I ask which of 11 crystals that contain aluminium has a formation energy of -0.7142 eV/atom, within 0.1000 eV/atom, and calculate the formation energy one candidate at a time with r2SCAN in VASP 6.6.1. I start from the mean nearest-neighbour distance values of the candidates, known from earlier calculations and collected in the following table.

```
candidate            mean nearest-neighbour distance (Å)
Sc3AlN4 (P2/m)                                      2.17
KAlSiO4 (P31c)                                      1.83
ScAl2GaP4 (Pm)                                      2.39
InAlN2 (Pmc2_1)                                     1.96
LuScAl2O6 (I-42m)                                   1.93
Sc2AlGaS6 (Cm)                                      2.38
AlCo2Ru (Heusler)                                   2.52
Al2SiO5 (Cmcm)                                      1.77
V2AlBiO8 (P-1)                                      1.80
Al3GaIn2Sb3As3 (Cm)                                 2.57
Zn3Al5 (P2/m)                                       2.77
```

I guide the selection by a trend seen in earlier results for crystals that contain aluminium: a larger mean nearest-neighbour distance mostly comes with a higher formation energy. The first candidate is Al3GaIn2Sb3As3, for which I obtain -0.3191 eV/atom. Since the value is too high, the next candidate should have a smaller mean nearest-neighbour distance. I take AlCo2Ru (2.52 Å), which yields -0.2733 eV/atom. Against expectation, AlCo2Ru moves the result away from the target. The mean nearest-neighbour distance clearly does not tell the whole story. Since the value is too high, the next candidate should have a smaller mean nearest-neighbour distance. I take ScAl2GaP4 (2.39 Å), which yields -0.7456 eV/atom. I therefore take this crystal as the one I was looking for, since its result meets the target within the tolerance. In total I made three runs.